This section determines, by PBE calculations in the unnamed code, the biaxial strain in the plane normal to [001] that brings the volume per atom of InP (zinc blende) to 26.27 Å³ within 0.03 Å³. Runs can be performed at -2.22, -1.22, -0.79 and 0 %, and at no other setting.

Starting at 0 %, the result is 26.46 Å³. It is known that stretching a crystal usually gives it more volume. With the present value too high, the next run uses -0.79 % and gives 26.26 Å³. With this result the target of 26.27 Å³ is reached within the tolerance, and the search stops.